The question is which biaxial strain in the (100) plane gives GeSnO4 (P2_1/c) a minimum direct gap of 0.48 eV, allowing 0.01 eV. It is settled by PBE calculations in CP2K. The data cover the settings -1.5, -0.75, 0, +0.75 and +1.5 % and no others.

Starting at +0.75 % yields 0.53 eV. This is too high. A single run does not show which way to go, so a second run is made at -0.75 %. It gives 0.64 eV. The last two runs, joined by a straight line, point to roughly +1.43 %. +1.5 % is the closest setting available and yields 0.48 eV. Here the result is close enough to 0.48 eV to fall within the tolerance, which ends the search.